## Protocol: finding a chosen maximum zone-centre phonon frequency without LO shift within a set of crystals of space group R-3m

Which of 12 crystals of space group R-3m has a maximum zone-centre phonon frequency without LO shift of 664.12 cm⁻¹, within 20.00 cm⁻¹? The maximum zone-centre phonon frequency without LO shift is calculated for one candidate at a time with PBEsol in the unnamed plane-wave code. For each candidate, the table lists the mean nearest-neighbour distance obtained in earlier calculations.

| candidate | mean nearest-neighbour distance (Å) |
|---|---|
| TiV2C2 | 2.02 |
| Ge3Sn3N8 | 2.04 |
| Ti3Co4Rh | 2.38 |
| Ca2NCl | 2.54 |
| InAgO2 | 2.09 |
| TaAlC2 | 2.17 |
| TiTaAl2Ru4 | 2.61 |
| ScAuO2 | 2.05 |
| Ca2N | 2.40 |
| Zr3Ge3N8 | 2.04 |
| Sc2AsO | 2.40 |
| Mg2InN | 2.40 |

For crystals of space group R-3m, earlier results suggest that the mean nearest-neighbour distance and the maximum zone-centre phonon frequency without LO shift mostly move in opposite directions. Candidates with a larger mean nearest-neighbour distance are therefore expected to have a lower maximum zone-centre phonon frequency without LO shift.

Starting with InAgO2, the calculated maximum zone-centre phonon frequency without LO shift is 600.54 cm⁻¹. The value is too low, so the search turns to a smaller mean nearest-neighbour distance: TiV2C2, at 2.02 Å, gives 678.31 cm⁻¹. This crystal is the one that was looked for, so the search ends here.